The aim here is a Fermi velocity of 4.608 ×10⁵ m/s for CoPtW2 (Pmm2), accurate to 0.009 ×10⁵ m/s, and the setting to vary is the pressure. All runs use revTPSS in VASP. The crystal structures were relaxed beforehand with r2SCAN. The calculations are limited to a fixed set of settings, namely 0, 2, 4 and 8 GPa, and no values in between are available.

Starting at 0 GPa, we find 4.518 ×10⁵ m/s. The first run used a setting at one end of the available range, and its value came out too low. Only settings on one side remain, so the next run uses 4 GPa. It gives 4.614 ×10⁵ m/s. That lies within the tolerance of the target, so the search ends here. For exactly 4.608 ×10⁵ m/s, interpolation between the runs gives a setting of about 3.75 GPa.